# Which of the single layers comes closest to the wanted net spin moment per atom

Which of 8 single layers has a net spin moment per atom of 1.3 μB, within 0.1 μB? The net spin moment per atom is calculated with rVV10 in VASP, one candidate at a time.

The table lists the density of states near the Fermi level of each candidate, taken from earlier calculations.

```
candidate   DOS within 0.2 eV of the Fermi level (states/eV per atom)
Fe2P2Se3S3                                                      0.637
NiPS4                                                           0.374
CrSe2                                                           0.803
FeBr2                                                           1.004
CrGa2S4                                                         0.398
VCrP2Se8                                                        0.400
CrTe2                                                           0.621
FeI2                                                            1.139
```

Earlier results for single layers show that those with a higher density of states near the Fermi level mostly have a larger net spin moment per atom. This guides the choice. Starting with CrTe2, the result is 0.8 μB. The result falls short of the target. The next candidate should have a higher density of states near the Fermi level, and FeBr2, at 1.004 states/eV per atom, is chosen. It yields 1.3 μB. The target was 1.3 μB. This crystal meets it within the tolerance, so the search stops here.